Target: a maximum zone-centre phonon frequency without LO shift of 218 cm⁻¹ within 20 cm⁻¹, among 11 crystals that contain gallium. Each candidate is calculated in turn with PBEsol in ABINIT. The table lists the volume per atom of each candidate, as obtained in earlier calculations.

```
candidate	volume per atom (Å³)
GaSb (zinc blende)	28.58
AlGaSbP (Pmm2)	24.33
AlGa2P3 (P3m1)	20.24
GaAlN2 (P3m1)	10.93
AlGaInN3 (P3m1)	12.39
ScGa2InO6 (P-3m1)	11.24
Ga3InSb4 (P-4m2)	30.08
GaBP2 (P3m1)	15.57
GaAlSb2 (I-42d)	28.88
Al2GaP2N (Cm)	16.49
GaRh (CsCl type)	13.46
```

Earlier results for crystals that contain gallium show that a larger volume per atom mostly goes with a lower maximum zone-centre phonon frequency without LO shift. This guides the choice among the candidates.

1. The search starts with GaAlN2, whose maximum zone-centre phonon frequency without LO shift comes out as 700 cm⁻¹.
2. Too high, hence a larger volume per atom. GaSb, at 28.58 Å³, gives 218 cm⁻¹.

The result is within the tolerance, and this crystal is the one sought.